Tuning the mean nearest-neighbour distance of GaInP2 (P-4m2) by biaxial strain in the (001) plane

At what biaxial strain in the (001) plane does GaInP2 (P-4m2) have a mean nearest-neighbour distance of 2.439 Å, within 0.002 Å? rSCAN runs in VASP are used to find out. The available settings are -2, -1, 0, +1 and +2 %, and nothing in between can be run.

A first calculation at 0 % returns 2.424 Å.
The value so far is too low. Since stretching a crystal usually moves its atoms apart, the next setting is +1 %. It gives 2.433 Å.
Drawing a straight line through the last two results puts the target at about +1.7 %. The run at +2 %, the nearest setting, gives 2.443 Å.
Between +1 % and +2 %, two neighbouring settings, the result passes 2.439 Å. Neither is close enough. +2 % is nearest, with 2.443 Å. By a straight line, the target would be reached at about +1.6 %.